## Ca3Cu2Cl2O4 (I4/mmm): the strain along [001] under uniaxial stress that gives a chosen uniaxial stress

This search looks for the strain along [001] under uniaxial stress that gives Ca3Cu2Cl2O4 (I4/mmm) a uniaxial stress of 0.4 GPa, within 0.1 GPa. All runs use r2SCAN in the unnamed code. Calculations can be done for -2.4, -1.2, +1.2 and +2.4 % and for no other settings.

The search starts at -2.4 %, which gives -1.4 GPa. The value so far is too low. It is known that more stretching needs more tensile stress. So the next setting is -1.2 %. It gives -0.6 GPa.

A straight line through the last two runs reaches the target at about +0.3 %. The nearest available setting is +1.2 %. It gives 0.4 GPa. The target was 0.4 GPa. This result is within the tolerance. No further runs are needed.

Each run from the steps above is listed here. The order is the order of the runs.

```
strain (%)  uniaxial stress (GPa)
-2.4                         -1.4
-1.2                         -0.6
1.2                           0.4
```